Reaching a wanted maximum zone-centre phonon frequency without LO shift in BeO (wurtzite): a scan of the biaxial strain in the (0001) plane

At which biaxial strain in the (0001) plane does the maximum zone-centre phonon frequency without LO shift of BeO (wurtzite) come to 866.03 cm⁻¹, within 1.00 cm⁻¹? This is answered with calculations using PBEsol in Quantum ESPRESSO 7.5. The choice is limited to -1, -0.5, 0, +0.5 and +1 %, because runs were possible only at these settings.

The search begins at 0 %, and the result there is 868.56 cm⁻¹. This is too high, and one run does not show which way to go, so a second run is made at −0.5 %. It gives 875.23 cm⁻¹. Because the last step went the wrong way, the next run is at +1 % instead. The result is 856.00 cm⁻¹. Since the results at 0 % and +1 % are on opposite sides of the target, +0.5 % is tried next and gives 862.13 cm⁻¹. The neighbouring settings 0 % and +0.5 % gave results on either side of 866.03 cm⁻¹, but neither came within the tolerance. The closer of the two was 0 %, with 868.56 cm⁻¹. A straight line between the two results reaches 866.03 cm⁻¹ at about +0.20 %.